The biaxial strain in the (11-20) plane is sought at which the density of InFe2Rh3 (P-3m1) reaches 9.930 g/cm³, within 0.010 g/cm³. This is answered by calculations with PET-OMat-S in UPET 0.3.1. No settings other than -1, -0.5, 0, +0.5 and +1 % can be used for the runs.

A first run at 0 % gives 10.041 g/cm³.

+0.5 % is chosen next. The reason is that the current value is too high and stretching a crystal usually lowers its density. The run at +0.5 % gives 9.985 g/cm³.

From a linear estimate, the target is expected near +0.99 %. So +1 % is used, as the closest setting. The result is 9.930 g/cm³.

The result is close enough to 9.930 g/cm³, and the search is complete.